Finding a crystal with the right formation energy among crystals of space group P2_1/m

Which of these 14 crystals of space group P2_1/m has a formation energy of −1.87 eV/atom? We accept anything within 0.10 eV/atom and check candidates one by one with PBE calculations in CP2K 2026.2.

From earlier calculations, we already know the volume per atom of each candidate:

| candidate | volume per atom (Å³) |
|---|---|
| YSc2N3 | 12.62 |
| Si3Ge | 21.18 |
| CuAg2Sn | 18.30 |
| Ti2NiPtSi2 | 14.11 |
| Fe2SeS | 15.72 |
| HfSnO4 | 11.91 |
| NbMoAs2 | 17.35 |
| Ru2SiGe | 14.49 |
| Pt2SiGe | 16.20 |
| Ni2SiGe | 13.12 |
| HfTiGe2 | 17.45 |
| TaNbO5 | 14.01 |
| TaMoAs2 | 17.25 |
| VPt2Si | 14.97 |

We can use a trend from earlier results: among crystals of space group P2_1/m, the volume per atom and the formation energy mostly rise together. So when the formation energy should be higher, we pick a candidate whose volume per atom is larger.

Starting with CuAg2Sn, the formation energy is 0.05 eV/atom. The result exceeds the target, so a smaller volume per atom is needed. Ni2SiGe has 13.12 Å³ and gives −0.36 eV/atom. The result exceeds the target. The next choice, HfSnO4, has a smaller volume per atom of 11.91 Å³ and gives −2.45 eV/atom. Linearly, the last two results point to a volume per atom near 12.25 Å³. The closest candidate still open is YSc2N3 at 12.62 Å³, which gives −1.88 eV/atom. So this crystal is the one we wanted, and we are done.